Task: among 12 crystals of two elements, locate one whose mean nearest-neighbour distance lies within 0.020 Å of 2.739 Å. Each candidate gets its own PBEsol calculation in VASP 6.6.1. Each candidate comes with a known mean atomic mass, as follows:

```
candidate,structure,mean atomic mass (u)
TiTa2,cubic Laves,136.6
IrTe2,CdI2 type,149.1
AlMo3,Pm-3n,78.7
BaSe,rock salt,108.2
PbS,P4_2/mmc,119.6
MgHg,R-3m,112.4
MnTe,Cmcm,91.3
Na4Au3,Cmmm,97.6
GaSi,wurtzite,48.9
AgRu,P4/mmm,104.5
InRh,CsCl type,108.9
PdGe,P2_13,89.5
```

Among crystals of two elements, a higher mean atomic mass mostly goes with a larger mean nearest-neighbour distance, according to earlier results. The search uses this to pick candidates.

Na4Au3 goes first, with a mean nearest-neighbour distance of 2.835 Å. The result lies above the target. Next is PdGe, whose mean atomic mass is lower (89.5 u), and it yields 2.628 Å. A straight line through the last two results puts the target at a mean atomic mass of about 93.8 u. Of the candidates left, MnTe comes nearest (91.3 u) and gives 2.752 Å. That settles it. This crystal is the one sought, found after three runs.